### Lattice parameter a of Hf2TeSe2S (single layer) as a function of share of Hf replaced by Zr

This section finds, by PET-OMAD-S calculations in UPET 0.3.1, the share of Hf replaced by Zr at which the lattice parameter a of Hf2TeSe2S (single layer) comes within 0.0010 Å of 3.7183 Å. Calculations are available only at 0, 25, 50, 75 and 100 %.

The first run, at 50 %, gives 3.7111 Å. Below target, direction unknown. A second run at 100 % gives 3.7253 Å. A straight line through the last two runs reaches the target at about 75 %. The nearest available setting is 75 %, which gives 3.7188 Å. The deviation from the target 3.7183 Å is within the tolerance, so the search stops here.